The aim is to find the thickness of a film with (001) faces at which RuGe (P2_13) has a surface energy of 2.282 J/m² (within 0.004 J/m²), using PET-MAD-S 1.6+D3(BJ) calculations carried out with UPET. Only the settings 4.8, 7.2, 9.6 and 12 Å were accessible in the calculations.

Starting at 9.6 Å, the calculation yields 2.272 J/m².

A second run at 12 Å is needed, since the first value lies below the target and says nothing about the direction. It returns 2.283 J/m². The result meets the target of 2.282 J/m² within the tolerance, which ends the search.